### Target volume per atom of Co2Ge (Pnma): search over strain along [100] under uniaxial stress

Sought: the strain along [100] under uniaxial stress that gives Co2Ge (Pnma) a volume per atom of 11.54 Å³, within 0.01 Å³. All runs were made with PET-OMat-S in UPET. No settings other than -2.25, -1.5, -0.75 and 0 % were considered in the calculations.

The search is started at 0 %, where 11.58 Å³ is obtained. The next run used -1.5 %, which gave 11.50 Å³. This setting was chosen on the side indicated by physics, since stretching a crystal usually gives it more volume and the preceding value was too high. By a linear estimate from the last two runs, the target lies at about -0.75 %. The run is made at the nearest available setting, -0.75 %, and gives 11.54 Å³. The target 11.54 Å³ is thereby reached within the tolerance, and no further runs were made.